### Search among crystals that contain aluminium for a target maximum zone-centre phonon frequency without LO shift

To find which of 10 crystals that contain aluminium has a maximum zone-centre phonon frequency without LO shift of 311.76 cm⁻¹ within 20.00 cm⁻¹, I calculated the candidates one by one with SevenNet-l3i5 in SevenNet.

The table below gives the mean nearest-neighbour distance of every candidate, taken from earlier calculations.

```
candidate   structure  mean nearest-neighbour distance (Å)
LiAlSn2O6          R3                               1.9877
Li2AlNiO4        C2/m                               1.9318
Al3CuPt         P-3m1                               2.4862
Al2Pd9Ge        P-3m1                               2.7474
YAl2GaN4         P2/m                               2.0912
SrTiAl2O6      P4/mmm                               1.9697
VAl            P4/mmm                               2.7221
TiTaAl2          Pmmm                               2.8164
YSc6AlN8           Pm                               2.1900
ScAlGaInS6         R3                               2.4573
```

I picked the next candidate using a trend seen in earlier results for crystals that contain aluminium, where those with a larger mean nearest-neighbour distance mostly have a lower maximum zone-centre phonon frequency without LO shift.

For the first candidate, ScAlGaInS6, the calculation gives 346.06 cm⁻¹. Because this is too high, I picked Al3CuPt next, with a larger mean nearest-neighbour distance (2.4862 Å). The calculation yields 355.03 cm⁻¹. Contrary to expectation, Al3CuPt ends up further from the target, a reminder that the mean nearest-neighbour distance is not all that counts. I continued from this point. Since the result exceeds the target, the next candidate has a larger mean nearest-neighbour distance. I took VAl (2.7221 Å) and obtained 307.28 cm⁻¹. This crystal is therefore the one I was looking for.